This section seeks the share of Ge replaced by Si that brings the maximum atomic spin moment of Co3NiGe2 (Pm) to 1.136 μB, within 0.007 μB. The calculations are done with SCAN in VASP. Relaxed structures were taken from a prior step with r2SCAN. Within this work, runs are possible at 0, 25, 50, 75 and 100 % and at no other settings.

The first run, at 0 %, gives 1.274 μB. A value that is too high at an end of the range leaves just one direction to go. So the search moves to 25 %. This run gives 1.257 μB. The direction was right but the step too small, so the run continues further at 75 %, which yields 1.206 μB. Since the last step did not go far enough, 100 % comes next, giving 1.138 μB. With this value inside the tolerance, the search is complete after four runs.